Dependence of the mean nearest-neighbour distance of SrFePbBiO6 (F-43m) on the pressure

The aim is to find the pressure at which the mean nearest-neighbour distance of SrFePbBiO6 (F-43m) reaches 2.168 Å, within 0.002 Å. Calculations with CHGNet 0.3.0 in the chgnet package are used to answer this. Calculations are available only at the settings 0, 3, 6 and 9 GPa.

At 0 GPa, the first calculation yields 2.197 Å.

The value so far is too high. Since pressure usually brings the atoms closer together, the next run used 6 GPa, which gave 2.167 Å. This meets the target of 2.168 Å within the tolerance, and the search concludes after two runs.